Search over biaxial strain in the (0001) plane for a chosen volume per atom of AlGa2As3 (P3m1)

The task is to find the biaxial strain in the (0001) plane at which the volume per atom of AlGa2As3 (P3m1) reaches 22.60 Å³, within 0.05 Å³. Each run is a GFN1-xTB calculation in tblite. The workflow accepts -2.25, -1.5, -0.75 and 0 % as settings and no others.

At 0 %, the first run yields 23.20 Å³. The result is too high, and because stretching a crystal usually gives it more volume, the search moves to -0.75 %. This run gives 22.97 Å³. From the last two runs, a linear estimate places the target at about -1.96 %. At -2.25 %, the nearest setting available, the result is 22.50 Å³. Between -2.25 % and -0.75 % the result crosses the target, so -1.5 % is tried next and gives 22.73 Å³. Between -2.25 % and -1.5 % the result passes the target of 22.60 Å³, but both values stay outside the tolerance and no further setting is available. The best result is 22.50 Å³, at -2.25 %. A straight line through the two results reaches the target at about -1.92 %.